Target: a mean nearest-neighbour distance of 2.626 Å, within 0.040 Å, among 11 crystals that contain silicon. Candidates are run one by one with PBEsol in VASP.

The mean atomic mass of each candidate is already known:

| candidate | mean atomic mass (u) |
|---|---|
| SiC3 (Imm2) | 16.03 |
| Ca2SiO4 (P2_1/c) | 24.61 |
| PtSiC (half-Heusler) | 78.39 |
| Mo2Si5C7 (R3m) | 29.74 |
| Si5Sn3 (P3m1) | 62.07 |
| Zr2HfSiO8 (R-3m) | 43.08 |
| YTaSi2O8 (I-4) | 37.83 |
| Ni2Pd4Si3 (Amm2) | 69.70 |
| Zr3SiO8 (P-4m2) | 35.81 |
| HfTaSi2 (Pmmm) | 103.90 |
| SiPb2 (fluorite) | 147.49 |

Guide for crystals that contain silicon, from earlier results: a higher mean atomic mass mostly comes with a larger mean nearest-neighbour distance.

The first candidate is Zr3SiO8. Its mean nearest-neighbour distance comes out at 1.988 Å.

The result falls short, so the search moves to a higher mean atomic mass: HfTaSi2 (103.90 u) yields 2.641 Å.

This is the crystal the search was for, and no further candidate is checked.